Finding the pressure that gives BaSrPb2S6 (I-42m) a target mean nearest-neighbour distance

At what pressure does BaSrPb2S6 (I-42m) reach a mean nearest-neighbour distance of 2.566 Å, within 0.002 Å? I worked it out with PBEsol calculations in Quantum ESPRESSO. Keep in mind that I can only compute at 0, 1, 2 and 3 GPa.

I started at 1 GPa and got 2.588 Å. The result so far is too high, and pressure usually brings the atoms closer together. That points to 2 GPa, and the run there gave 2.577 Å. From a linear estimate on the last two runs, the target should be at about 3.0 GPa. I went with 3 GPa, the nearest option, and it gives 2.566 Å. This is close enough to 2.566 Å, so no further runs were needed.